### Searching among crystals of space group Pmm2 that contain molybdenum for a crystal with a chosen density of states near the Fermi level

Target for this search: a density of states near the Fermi level of 1.0 states/eV per atom, within 0.1 states/eV per atom, among 11 crystals of space group Pmm2 that contain molybdenum. Candidates are calculated in turn with PBEsol in CP2K 2026.2. From earlier calculations, mean nearest-neighbour distance is already known for each candidate:

| candidate | mean nearest-neighbour distance (Å) |
|---|---|
| TaMoCN | 2.188 |
| NbMoN2 | 2.198 |
| HfTa2MoC4 | 2.203 |
| CuPtMo2 | 2.666 |
| HfVMo2N4 | 2.114 |
| HfTiMo2N4 | 2.142 |
| TiMoSi2 | 2.606 |
| Ta2ReMoP4 | 2.455 |
| WMoN2 | 2.159 |
| IrMo3 | 2.705 |
| NiPtMo2 | 2.666 |

The choice of candidates draws on earlier results for crystals of space group Pmm2 that contain molybdenum, in which those with a larger mean nearest-neighbour distance mostly show a higher density of states near the Fermi level.

The first candidate is TiMoSi2, with a density of states near the Fermi level of 0.5 states/eV per atom. The value lies below the target. A candidate with a larger mean nearest-neighbour distance is needed. IrMo3, at 2.705 Å, gives 1.0 states/eV per atom. Being within the tolerance, this crystal concludes the search.